**Which share of In replaced by Ga puts the lattice parameter c of In (I4/mmm) where I want it**

Question for this entry: at which share of In replaced by Ga does the lattice parameter c of In (I4/mmm) come to 4.65 Å (within 0.03 Å)? I answer it with r2SCAN-L runs in VASP. For this, I am restricted to runs at 0, 37.5, 87.5 and 100 %.

Run 1 at 37.5 %: 5.00 Å. Above target. One run is not enough to choose a direction, so next is 100 %, giving 4.54 Å.

By a straight line through the last two results, the target lies at about 85 %. I ran the nearest setting, 87.5 %, and got 4.64 Å. Close enough to 4.65 Å. Search done.